Among 8 crystals of space group P2/m I want to find one with a transverse speed of sound of 3.17 km/s, within 0.07 km/s. The transverse speed of sound is computed with SevenNet-0 in SevenNet for one candidate after another. For each candidate the mean nearest-neighbour distance is already available from earlier calculations. I list them here.

```json
[
  {"candidate": "In6Co2CuAu3", "mean nearest-neighbour distance (Å)": 2.7432},
  {"candidate": "FeCo3", "mean nearest-neighbour distance (Å)": 2.4048},
  {"candidate": "MnFeNiPt", "mean nearest-neighbour distance (Å)": 2.5584},
  {"candidate": "Co3Cu5", "mean nearest-neighbour distance (Å)": 2.4813},
  {"candidate": "TaW2Mo", "mean nearest-neighbour distance (Å)": 2.7437},
  {"candidate": "Cu2AgPt", "mean nearest-neighbour distance (Å)": 2.6843},
  {"candidate": "Hf2GeSnO8", "mean nearest-neighbour distance (Å)": 2.0112},
  {"candidate": "ZrHf3O8", "mean nearest-neighbour distance (Å)": 2.0997}
]
```

Among crystals of space group P2/m, a larger mean nearest-neighbour distance has mostly gone with a lower transverse speed of sound in earlier results, so I let that steer the search. Starting with MnFeNiPt, I get 2.29 km/s. The value falls short, so I look for a smaller mean nearest-neighbour distance and pick ZrHf3O8, at 2.0997 Å. Its result is 3.33 km/s. The result is too high. The next candidate should have a larger mean nearest-neighbour distance, so I take FeCo3, with 2.4048 Å, and obtain 2.98 km/s. After three runs, I have to stop the search here. From the results so far and the rule that guided it, the crystal I want should have a mean nearest-neighbour distance between 2.0997 Å and 2.4048 Å, but none of the candidates I have not yet tried falls in that range. The closest I came was ZrHf3O8, with 3.33 km/s.